## Tuning the mean nearest-neighbour distance of RbTl5BrCl5 (Pmmm) by biaxial strain in the (001) plane

The question is which biaxial strain in the (001) plane gives RbTl5BrCl5 (Pmmm) a mean nearest-neighbour distance of 3.2534 Å, allowing a deviation of 0.0010 Å. I answer it with UPET, at the PET-OMat-S level. For this question I am restricted to runs at -2.4, -1.6, -0.8 and 0 %.

The first run, at 0 %, gives 3.2643 Å. With the value too high at this point, I use the fact that stretching a crystal usually moves its atoms apart. Accordingly I run −0.8 % next, which gives 3.2596 Å. From the last two runs, a straight line points to about −1.86 %. At −1.6 %, the nearest available setting, the result is 3.2538 Å. With this value inside the tolerance, the search is complete after three runs.